Which of 9 crystals that contain copper has a maximum atomic spin moment of 1.57 μB, within 0.10 μB? The maximum atomic spin moment is calculated for one candidate at a time with PBEsol in FLEUR MaX-R8.1. Before these calculations, the structures were relaxed with a different method, PBE.

Earlier calculations provide the density of states near the Fermi level for all candidates, shown in the table.

| candidate | DOS within 0.2 eV of the Fermi level (states/eV per atom) |
|---|---|
| CoNiCu (I4mm) | 0.92 |
| Fe6NiCu (P4/mmm) | 0.95 |
| AlCoCu (half-Heusler) | 1.03 |
| Ni2CuO3 (P-3m1) | 0.47 |
| AlCu2Mo (F-43m) | 0.91 |
| MgCu3O4 (P-43m) | 1.13 |
| MnCoCuPd (Pmm2) | 0.82 |
| MnCd2Cu (P4/mmm) | 0.63 |
| Ni5Cu3 (I4/mmm) | 1.30 |

Among crystals that contain copper, a higher density of states near the Fermi level has mostly gone with a smaller maximum atomic spin moment in earlier results, and the search uses this as a guide.

The calculation for AlCoCu, the first candidate, gives 0.62 μB. Too low, so MnCoCuPd is tried next, with a lower density of states near the Fermi level of 0.82 states/eV per atom. Its result is 3.50 μB. A linear estimate places the target at a density of states near the Fermi level of about 0.96 states/eV per atom. The nearest candidate still available is Fe6NiCu, with 0.95 states/eV per atom, and its result is 2.63 μB. The search ended without a match. Judging by the results so far and the rule that guided the search, the wanted crystal should have a density of states near the Fermi level between 0.95 states/eV per atom and 1.03 states/eV per atom, but none of the untried candidates falls in that range. The closest result was that of AlCoCu, at 0.62 μB.